At which biaxial strain in the (001) plane does the Fermi velocity of ZrNbN2 (P4/mmm) reach 8.58 ×10⁵ m/s, within 0.01 ×10⁵ m/s? PBEsol calculations in VASP answer this. The accessible settings are limited to -0.5, 0, +0.5 and +1 %.

The first run, at 0 %, gives 8.53 ×10⁵ m/s. Below the target, and with one run the way to go is unclear. The run at +1 % gives 8.44 ×10⁵ m/s. A straight line through the last two runs reaches the target at about −0.56 %. The nearest available setting, −0.5 %, gives 8.58 ×10⁵ m/s. This is within the tolerance, so the search ends.